The question to be answered is at which pressure the volume per atom of NbN (rock salt) reaches 10.418 Å³, within 0.009 Å³. It is answered by calculations with PBEsol in GPAW 26.7.0. The settings at which a calculation may be performed are restricted to 0, 1.5, 3 and 4.5 GPa.

A first run is made at 4.5 GPa, and a value of 10.307 Å³ is obtained.

The next setting is fixed by the observation that pressure lowers the volume per atom. As the present value is too low, the run is made at 3 GPa. It gives 10.351 Å³.

The last step went in the right direction but not far enough, so the setting is moved further, to 0 GPa. This gives 10.442 Å³.

Since the target falls between the values obtained at 0 GPa and 3 GPa, an intermediate setting, 1.5 GPa, is chosen. The result is 10.396 Å³.

The target of 10.418 Å³ cannot be met with the available settings. It falls between the results for the adjacent settings 0 GPa and 1.5 GPa, neither of which is close enough. The setting 1.5 GPa is the nearest, with 10.396 Å³. By straight-line interpolation, the target would be reached at about 0.8 GPa.